Searching among crystals that contain arsenic for a chosen minimum direct gap

Here 11 crystals that contain arsenic are screened for a minimum direct gap of 1.3 eV, within 0.2 eV. The minimum direct gap of each candidate is computed separately with PBE0@PBE in GPAW. The crystal structures had been relaxed with PBEsol before these calculations.

The table below gives the known mean atomic mass for every candidate.

\begin{tabular}{lrr}
\hline
candidate & structure & mean atomic mass (u) \\
\hline
Al3GaSb2As2 & P-4m2 & 68.00 \\
In2AsP & R3m & 83.88 \\
Al8Sb4AsP3 & R3m & 54.42 \\
Ca3AsI3 & Pm-3m & 82.27 \\
Ga3AsP2 & P3m1 & 57.67 \\
AlBAs2 & R3m & 46.91 \\
BaSrAs4O12 & P2/m & 39.81 \\
Al3AsP2 & Imm2 & 36.30 \\
Al4As3P & Cm & 45.46 \\
AlAsO4 & P3\_221 & 27.65 \\
Ga2InAsP2 & Imm2 & 65.19 \\
\hline
\end{tabular}

Within crystals that contain arsenic, earlier results show a trend. Those whose mean atomic mass is higher mostly have a minimum direct gap that is smaller. This trend guides which candidate is taken next.

Ga3AsP2 is calculated first. The result is 2.8 eV. Since the result lies above the target, a crystal with a higher mean atomic mass is taken next: Al3GaSb2As2, at 68.00 u, which gives 2.1 eV. Line through the last two results: mean atomic mass ≈ 79.81 u. Nearest candidate left is Ca3AsI3 at 82.27 u. It gives 2.9 eV. The result for Ca3AsI3 moved away from the target, against the rule of thumb. The mean atomic mass is therefore not all that counts. Since the result is too high, In2AsP is chosen next for its higher mean atomic mass of 83.88 u. It yields 1.3 eV. With this result, the target of 1.3 eV is met within the tolerance. The crystal sought has thus been found.